The aim of this search is to find the biaxial strain in the (11-20) plane at which the volume per atom of InAs (wurtzite) reaches 30.092 Å³, within 0.040 Å³. The question is answered with PET-OMat-S calculations in UPET 0.3.1. It should be kept in mind that the runs are restricted to the settings -1, -0.5, 0, +0.5 and +1 %.

The first calculation, at -0.5 %, gives 29.512 Å³.

So far the value is too low. Since stretching a crystal usually gives it more volume, the next setting should lie on the side that corrects this, and +0.5 % was chosen. It gave 29.895 Å³.

By a linear estimate from the two most recent runs, the target lies at about +1.01 %. The calculation at the nearest available setting, +1 %, gives 30.094 Å³.

With 30.094 Å³ at +1 %, the target of 30.092 Å³ is met, after three runs in total.